The search concerns 9 crystals that contain molybdenum, of which one with a longitudinal speed of sound of 6.8 km/s (within 0.1 km/s) is wanted. Each longitudinal speed of sound is calculated separately with PET-MAD-S 1.6 in UPET.

The table below lists the mean nearest-neighbour distance of the candidates as known from earlier calculations.

| candidate | structure | mean nearest-neighbour distance (Å) |
|---|---|---|
| WMo2O9 | Cmmm | 1.896 |
| Ga2Mo | P6_3/mmc | 2.499 |
| WMoO4 | P2_1/c | 1.964 |
| HfMoSiN | R3m | 2.273 |
| NbPtMo2 | P4_2/mmc | 2.579 |
| TaMo3As4 | P-6m2 | 2.568 |
| WMo2N3 | C2/m | 2.168 |
| NbMoN2 | P-31m | 2.201 |
| WMoO6 | P4/nmm | 1.801 |

Earlier results for crystals that contain molybdenum indicate that a larger mean nearest-neighbour distance mostly comes with a lower longitudinal speed of sound, and the candidates are chosen with this in mind.

The search starts with HfMoSiN, giving 5.5 km/s. Too low a value is obtained, so the search moves to a smaller mean nearest-neighbour distance. For WMoO4, with 1.964 Å, the result is 7.3 km/s. Since the target has been exceeded, WMo2N3 is chosen for its larger mean nearest-neighbour distance of 2.168 Å, and it gives 6.9 km/s. This crystal is therefore the one sought, and the search is ended.